Goal: find the biaxial strain in the (0001) plane at which the density of LuYO3 (P3m1) reaches 7.916 g/cm³, within 0.010 g/cm³. Calculations with PET-OMat-S in UPET 0.3.1 are used to answer this. We can run at -1, 0, +1 and +2 %, with nothing in between.

Run 1, at 0 %, comes out at 7.839 g/cm³.

Current result is too low, and stretching a crystal usually lowers its density. That points to −1 %, which comes out at 7.913 g/cm³. This meets the tolerance. Search finished.